Selecting from crystals that contain zirconium a crystal with a required formation energy

The target is a formation energy of −0.58 eV/atom, within 0.08 eV/atom, among 10 crystals that contain zirconium. Calculations with PBE in Quantum ESPRESSO were done for one candidate at a time.

The mean nearest-neighbour distance of each candidate is already known from earlier calculations and is listed in the table below.

```
candidate            mean nearest-neighbour distance (Å)
ZrTaC2 (P4/mmm)                                     2.28
ZrTiGe2O6 (Fm-3m)                                   2.13
ZrHf3N4 (Cmmm)                                      2.26
CaZrAu2Se4 (I-4m2)                                  2.74
Zr2Hf3 (C2/m)                                       3.14
Ba2CaZrHf2O9 (Amm2)                                 2.20
ZrHfNbN3 (Imm2)                                     2.23
ZrSn3O8 (P3m1)                                      1.94
ZrAl2PbO6 (R32)                                     1.99
Zr3HfV2Re6 (P3m1)                                   2.76
```

Earlier results for crystals that contain zirconium show that those with a larger mean nearest-neighbour distance mostly have a higher formation energy, and this was used to guide the choice of candidates.

The first candidate is ZrAl2PbO6, and its formation energy comes out as −2.51 eV/atom. The value is below the target, so the next candidate has a larger mean nearest-neighbour distance. This is CaZrAu2Se4 (2.74 Å), which gives −0.78 eV/atom. Based on a straight line through the last two results, the mean nearest-neighbour distance needed is about 2.83 Å. The closest remaining candidate is Zr3HfV2Re6 (2.76 Å), giving −0.39 eV/atom. The closest result obtained was −0.39 eV/atom, for Zr3HfV2Re6. According to the trend in the results and the guiding rule, a mean nearest-neighbour distance between 2.74 Å and 2.76 Å would be needed, but no candidate left to try had a value in that range, and so the search was brought to an end at this point.